This entry records a search over biaxial strain in its plane for GaSbSe3 (single layer). The target is a mean nearest-neighbour distance of 2.7126 Å, within 0.0020 Å, and each run is a PBE calculation in GPAW 26.7.0. The available runs cover 0, +1, +2 and +3 % and nothing in between.

Starting at +2 %, I obtain 2.7180 Å.
With the value too high, I used what is known from physics: stretching a crystal usually moves its atoms apart. That pointed me to 0 %, and the run gave 2.7015 Å.
The linear estimate from the last two points is +1.3 %. I take +1 % as the nearest available setting. It gives 2.7096 Å.
This search has no successful setting. Between the neighbouring settings +1 % and +2 % the result passes the target of 2.7126 Å, but neither run lands within the tolerance. I record +1 %, at 2.7096 Å, as the closest. A straight line between the two results crosses the target at about +1.4 %.